**A screen of sheets that contain cobalt for a given work function**

We look for a work function of 4.48 eV, within 0.04 eV, among 10 sheets that contain cobalt. Each candidate is calculated separately. The method is PBEsol, the program Quantum ESPRESSO 7.5.

For each candidate, earlier calculations provide the mean nearest-neighbour distance. The following table collects them.

```
candidate,mean nearest-neighbour distance (Å)
CoRuCl6,2.24
CoPtBr4,2.50
CoI2,2.61
CoCl2,2.38
CoNiBr4,2.51
FeCoO4,1.86
CoBr2,2.53
MnCoBr4,2.57
CoPdBr4,2.53
CoF2,2.03
```

Earlier results hold a useful hint for sheets that contain cobalt. Those with a larger mean nearest-neighbour distance tend to have a smaller work function. So the mean nearest-neighbour distance guides the search.

1. First we calculate CoBr2. Its work function is 5.60 eV.
2. The value is above the target. Next comes CoI2, whose mean nearest-neighbour distance is larger at 2.61 Å. The result is 4.46 eV.

It is within the tolerance, so the search ends with this crystal.